Using UPET 0.3.1 with PET-OMAD-S, we search for the pressure at which HfTaNb2N4 (P2/m) reaches a change in volume per atom of -2.8 %, within 0.1 %. Calculations are available only at the following settings: 2.5, 5, 7.5 and 10 GPa.

The search begins at 7.5 GPa, where the result is -2.1 %. The result is too high, but one run says nothing about the direction. A second run at 2.5 GPa gives -0.8 %. Taking the last two runs and joining them with a straight line, we expect the target at roughly 10.2 GPa. The closest available setting, 10 GPa, gives -2.8 %. So the answer is 10 GPa, where the value is -2.8 %. The search needed three runs.